**Searching crystals of space group P1 for a wanted minimum direct gap**

Which of 8 crystals of space group P1 has a minimum direct gap of 4.8 eV, within 0.1 eV? I calculated the minimum direct gap for one candidate at a time, using MS2 in VASP 6.6.1. Before these calculations, the structures were relaxed with PBEsol, a different method.

The candidates and their known mean atomic masses are as follows.

```
candidate  mean atomic mass (u)
ZrTi3O8                   30.23
Al3InB2N6                 25.12
ZrHf3O8                   62.89
Al3GaB2N6                 21.36
SiO2                      20.03
BPO4                      17.63
Ge6Te5S                   92.15
ScAl3B2N6                 19.30
```

For crystals of space group P1, earlier results show a smaller minimum direct gap mostly in those with a higher mean atomic mass. The search follows this.

The first candidate is Al3InB2N6, with a minimum direct gap of 3.7 eV. The value is too low, so a lower mean atomic mass is needed. BPO4, at 17.63 u, gives 6.1 eV. A straight line through the last two results puts the target at a mean atomic mass of about 21.69 u. Of those left, Al3GaB2N6 comes nearest (21.36 u), and it gives 4.8 eV. This crystal is the one being sought, so the search ends after three runs.